To find which of 13 point defects in crystals that contain oxygen reaches a gap between filled and empty levels of 1.0 eV, to within 0.1 eV, the candidates go through vdW-DF3-opt1 calculations in Quantum ESPRESSO one at a time.

The table shows the change in volume per atom for every candidate, taken from earlier calculations.

```json
[
  {"candidate": "HfO2", "crystal structure": "P4_2/nmc", "defect": "Te-doped, cell of 48 atoms", "change in volume (%)": 0.9},
  {"candidate": "In2O3", "crystal structure": "R-3c", "defect": "Bi-doped, cell of 40 atoms", "change in volume (%)": 1.7},
  {"candidate": "ZrSiO4", "crystal structure": "I4_1/amd", "defect": "Hf-doped, cell of 48 atoms", "change in volume (%)": -0.2},
  {"candidate": "ZnGa2O4", "crystal structure": "spinel", "defect": "Bi-doped, cell of 28 atoms", "change in volume (%)": 6.7},
  {"candidate": "PbO", "crystal structure": "P4/nmm", "defect": "Ge-doped, cell of 32 atoms", "change in volume (%)": -2.0},
  {"candidate": "MgO", "crystal structure": "rock salt", "defect": "Y-doped, cell of 54 atoms", "change in volume (%)": 4.1},
  {"candidate": "TiO2", "crystal structure": "I4_1/amd", "defect": "Sc-doped, cell of 30 atoms", "change in volume (%)": 1.7},
  {"candidate": "PbO2", "crystal structure": "rutile", "defect": "12.5% C", "change in volume (%)": 4.5},
  {"candidate": "GeO2", "crystal structure": "P4_2/mnm", "defect": "Ta-doped, cell of 48 atoms", "change in volume (%)": 2.8},
  {"candidate": "SrTiO3", "crystal structure": "cubic perovskite", "defect": "Ge-doped, cell of 40 atoms", "change in volume (%)": -1.0},
  {"candidate": "CaMoO4", "crystal structure": "I4_1/a", "defect": "Se-doped, cell of 24 atoms", "change in volume (%)": 7.9},
  {"candidate": "GaInO3", "crystal structure": "P6_3/mmc", "defect": "25% Pb", "change in volume (%)": 3.0},
  {"candidate": "Bi2SeO2", "crystal structure": "I4/mmm", "defect": "In-doped, cell of 25 atoms", "change in volume (%)": -1.2}
]
```

Within point defects in crystals that contain oxygen, earlier results link a larger change in volume per atom to a smaller gap between filled and empty levels in most cases. That link steers the choice.

For Bi-doped ZnGa2O4, the first candidate, the result is 0.0 eV. The value is below the target, so the next choice is PbO2 with 12.5% C, with a smaller change in volume per atom of 4.5 %, and it gives 0.0 eV. That is too low, so the next candidate should have a smaller change in volume per atom: GaInO3 with 25% Pb, at 3.0 %. It gives 0.0 eV. The result lies below the target. We move to a crystal with a smaller change in volume per atom, Te-doped HfO2 (0.9 %), and get 3.6 eV. If the last two results are joined by a straight line, the target falls at a change in volume per atom of roughly 2.4 %. Of the remaining crystals, Ta-doped GeO2 (2.8 %) is nearest, and it yields 0.0 eV. The result is too low. Aiming higher, we pick a candidate with a smaller change in volume per atom, namely Bi-doped In2O3 with 1.7 %, and obtain 1.0 eV. That is close enough to the target to end the search, after six runs, with this crystal.